# Strain along [001] under uniaxial stress as a means of adjusting the minimum direct gap of K2O (antifluorite)

The aim was to find the strain along [001] under uniaxial stress that brings the minimum direct gap of K2O (antifluorite) to 2.745 eV, within 0.005 eV. The calculations used PBEsol in PySCF 2.15.1. Calculations are available only at -1.6, -0.8, 0, +0.8 and +1.6 %.

The starting point was 0 %, which gave 2.735 eV. The result fell short of the target. A second run at +0.8 % was needed to see which way to move, and it gave 2.699 eV. The last run moved away from the target, so we went to the opposite side, at -1.6 %. This gave 2.784 eV. The last two runs define a straight line that meets the target at roughly -0.50 %. The nearest setting we could use was -0.8 %, and it gave 2.759 eV. No available setting meets the tolerance. The results for -0.8 % and 0 %, two adjacent settings, lie on either side of 2.745 eV. The better of these is 0 %, giving 2.735 eV. Interpolating linearly between them, the target would be reached at about -0.33 %.